Using vdW-DF-cx calculations in SIESTA, one crystal at a time, we look among 9 crystals that contain zinc for a maximum zone-centre phonon frequency without LO shift of 275 cm⁻¹, within 20 cm⁻¹. We start from what earlier calculations have already established, namely the volume per atom of each candidate, given in the table that follows.

| candidate | structure | volume per atom (Å³) |
|---|---|---|
| ZnFeO2 | P-6m2 | 11.40 |
| ZnHgTeSe | R3m | 29.34 |
| Zn2Au | I4/mmm | 14.87 |
| ZnSiN2 | P3m1 | 10.60 |
| ZnSe | wurtzite | 23.30 |
| MgZnO2 | P4/mmm | 9.77 |
| ZnGeN2 | P-6m2 | 12.98 |
| TiZnCu2Se4 | I-42m | 22.37 |
| ZnSiN2 | P-6m2 | 11.55 |

For crystals that contain zinc, earlier results indicate that volume per atom and maximum zone-centre phonon frequency without LO shift mostly run against each other. A larger volume per atom tends to mean a smaller value of maximum zone-centre phonon frequency without LO shift, and we let this steer the search. For Zn2Au, our first candidate, the result is 228 cm⁻¹. The value lies below the target, so the next candidate should have a smaller volume per atom. We take ZnSiN2 (P-6m2), with 11.55 Å³, and obtain 718 cm⁻¹. A straight line through the last two results puts the target at a volume per atom of about 14.55 Å³. Of the candidates left, ZnGeN2 comes nearest with 12.98 Å³, and it gives 661 cm⁻¹. We now check whether any candidate remains worth computing. The results collected so far, interpreted through the rule that guided the search, indicate that the wanted crystal has a volume per atom between 12.98 Å³ and 14.87 Å³. Among the untried candidates there is none with a volume per atom in that range, so the search for 275 cm⁻¹ ends here after three runs. The closest value we reached was 228 cm⁻¹, belonging to Zn2Au.